In this exercise, we look for the strain along [010] under uniaxial stress at which In4SbAs2P (Amm2) has a volume per atom of 31.048 Å³, to within 0.020 Å³. The calculations use PBE in SIESTA. The available runs cover -1.6, -0.8, 0, +0.8 and +1.6 %, and no other settings.

We start at -1.6 % and get 30.710 Å³. So far the value is too low. Since stretching a crystal usually gives it more volume, the next run uses -0.8 %, which gives 30.826 Å³. A straight line through the last two runs reaches the target at about +0.73 %. The nearest available setting is +0.8 %, which gives 31.053 Å³. This is within the tolerance, so the search ends here.

Here are all of these runs together, in the order we carried them out.

| strain (%) | volume per atom (Å³) |
|---|---|
| -1.6 | 30.710 |
| -0.8 | 30.826 |
| 0.8 | 31.053 |